Goal: a bulk modulus of 83.32 GPa ± 0.60 GPa for Ge (diamond), by varying the share of Ge replaced by Si. Calculations: MACE-MPA-0, MACE 0.3.16. The available settings are 0, 25, 62.5, 87.5 and 100 %, and no others.

The run at 0 % comes out at 73.90 GPa. With the extreme setting the value is too low, which leaves settings on one side only. 25 % comes next and gives 76.38 GPa. The last two runs, joined by a straight line, point to about 95 %. At 100 %, the closest available, the result is 86.35 GPa. Drawing a straight line through the last two results gives roughly 77 %. The closest setting, 87.5 %, yields 83.58 GPa. The result is close enough to 83.32 GPa, so the search is complete after four runs.